Here I looked for the biaxial strain in the (0001) plane that gives WSe2 (P6_3/mmc) a minimum direct gap of 1.179 eV, allowing a deviation of 0.020 eV. All runs used PBE+D3(BJ) in VASP. Keep in mind that we can only run the calculations at 0, +1.2, +2.4 and +3.6 %, so the answer has to be one of those settings.

Starting at +1.2 %, the value is 1.415 eV. That lies above the target, and from one run there is no way to know the right direction. So I checked 0 %, and it gives 1.561 eV. Drawing a straight line through the last two results puts the target at roughly +3.1 %. The closest setting I could use is +3.6 %, and it gives 1.169 eV. Since this is within the tolerance, the search is finished, with three runs in total.